Which biaxial strain in the (001) plane gives ZnH6C2 (P2_1/c) an effective electron mass of 0.671 mₑ within 0.005 mₑ? Calculations with HSE06+D3(BJ) in the unnamed code answer this. Calculations are available only at -2, -1, 0, +1 and +2 %.

The search begins at 0 %, with a result of 0.642 mₑ. The value is below the target. To see the direction of change, the next run is at -1 %, which gives 0.669 mₑ. With the result this close to 0.671 mₑ, within the tolerance, no further runs are needed. The search took two runs.